Objective: a maximum zone-centre vibration frequency of 425.4 cm⁻¹ ± 4.0 cm⁻¹ for Al2AsP (R3m), reached by adjusting the share of Al replaced by Ga. Method: PBE, run in the unnamed code. The available settings are limited to 0, 25, 50, 75 and 100 %, and no runs are possible in between.

At 0 %, the first calculation yields 442.1 cm⁻¹.

With 50 %, the next run gives 434.3 cm⁻¹. This follows from the first run, which used the outermost setting and returned a value that was too high, so only one side of the range was left to search.

Correct direction, insufficient step. Continuing to 75 % gives 422.8 cm⁻¹.

The search ends here, since the result is close enough to the target. Total: three runs.

An interpolation between the runs places exactly 425.4 cm⁻¹ at about 69.3 %.

The runs described above are listed below in the order in which they were carried out.

```
share replaced (%)  max. vibration at Γ (cm⁻¹)
0                                        442.1
50                                       434.3
75                                       422.8
```